For MgTe (wurtzite), the aim is to find the biaxial strain in the (0001) plane at which the mean nearest-neighbour distance becomes 2.807 Å, within 0.001 Å. This was done with r2SCAN, using GPAW 26.7.0. I should say that runs are possible at -1, 0, +1 and +2 % and at nothing in between.

At +2 %, the first calculation gave 2.810 Å. Up to now the value is too high. It is known that stretching a crystal usually moves its atoms apart. Following that, the search moves on to +1 %, where the result is 2.807 Å. This result is close enough to 2.807 Å, so no further runs are needed. The search took two runs in total.